The question here is at which isotropic strain the pressure of ZnS (wurtzite) reaches 4.40 GPa, within 0.30 GPa, and we answer it with PBE calculations in the unnamed code. The settings open to us are -3, -2.4, -1.8, -1.2 and -0.6 %, and no runs are possible in between.

Starting from -1.2 %, the result is 2.71 GPa. Our current value is too low. Physics points the way here: compressing the lattice raises the pressure. Following that, we moved to -1.8 % and obtained 4.25 GPa. This lies within the tolerance of the target, so the search ends here, after two runs.